Question: at which share of As replaced by Sb does the mean nearest-neighbour distance of AlInAsP (Pmm2) reach 2.55 Å, within 0.01 Å? We answer it with calculations using PBE in VASP. The available settings are 0, 33.3, 66.7 and 100 %. There are no runs at any other setting.

First run, at 33.3 %: 2.50 Å. That is too low, and one run does not tell us which way to go. So a second run at 0 %: it gives 2.48 Å. The step went the wrong way, so we switch sides to 66.7 %. It gives 2.52 Å. Same direction, one step further: 100 %, with 2.55 Å. This lies within the tolerance of the target, and the search is done.

The table lists every run described above, in the order in which they were made.

```json
[
  {"share replaced (%)": 33.3, "mean nearest-neighbour distance (Å)": 2.50},
  {"share replaced (%)": 0, "mean nearest-neighbour distance (Å)": 2.48},
  {"share replaced (%)": 66.7, "mean nearest-neighbour distance (Å)": 2.52},
  {"share replaced (%)": 100, "mean nearest-neighbour distance (Å)": 2.55}
]
```